This search seeks the biaxial strain in the (0001) plane for which YAlGaInO6 (R3) has a volume per atom of 10.60 Å³, with a tolerance of 0.01 Å³. Each run is an r2SCAN calculation performed in the unnamed code. Within this study, a crystal can be evaluated at -0.5, 0, +0.5 and +1 % only.

Starting at +0.5 %, one obtains 10.72 Å³. So far the value is too high. It is known that stretching a crystal usually gives it more volume. The search therefore moves to 0 %, and the result is 10.66 Å³. A linear estimate from the two latest runs gives approximately -0.50 %. The nearest available setting is -0.5 %, where the result is 10.60 Å³. With this result inside the tolerance, the search is complete after three runs.